Target: an in-plane stress of -1.1 GPa for Mg3Zn5S8 (Pm), to within 0.2 GPa. Variable: biaxial strain in the (100) plane. Calculations: r2SCAN, VASP. Calculations are available only at -2, -1, +1 and +2 %.

An initial calculation at -2 % gives -2.4 GPa. It is known that more stretching needs more tensile stress. As the value so far is too low, the search continued with +1 %. The result was 1.2 GPa. A straight line through the last two runs reaches the target at about -0.9 %. The nearest available setting is -1 %, which gives -1.2 GPa. This satisfies the tolerance for the target value -1.1 GPa, and the search ends after three runs.